### Adjusting the thickness of a film with (10-10) faces until MgTe (NiAs type) has the required band gap

Which thickness of a film with (10-10) faces puts the band gap of MgTe (NiAs type) at 1.552 eV, within 0.020 eV? Calculations with PBEsol in the unnamed plane-wave code settle it. Runs are only available at 7.2, 10.9, 14.5 and 18.1 Å.

The first run, at 18.1 Å, gives 1.170 eV.

Since the starting run used an extreme setting and fell short, everything left lies on one side of it. 14.5 Å is next and gives 1.278 eV.

Right direction, but not far enough, so next is 10.9 Å: 1.420 eV.

Correct direction, too small a step. Next run at 7.2 Å: 1.556 eV.

This is within the tolerance, and the search is done.